Finding the biaxial strain in the (001) plane that gives Sr2ZrRuO6 (I4/m) a target mean nearest-neighbour distance

Task: find the biaxial strain in the (001) plane at which the mean nearest-neighbour distance of Sr2ZrRuO6 (I4/m) reaches 2.122 Å, within 0.002 Å. Each run calculates the mean nearest-neighbour distance with PBEsol in Quantum ESPRESSO. Calculations can be run at -2, -1, 0, +1 and +2 % and at no other settings.

Run 1 at -2 %: 2.089 Å. With the value too low, the search moves toward 0 % because stretching a crystal usually moves its atoms apart. That run gives 2.109 Å. From a straight line through the last two results, the target lies near +1.3 %. At +1 %, the closest available setting, the result is 2.116 Å. Drawing a straight line through the last two runs puts the target at about +1.9 %. The run at +2 %, nearest to it, gives 2.122 Å. This is within the tolerance, so the search ends.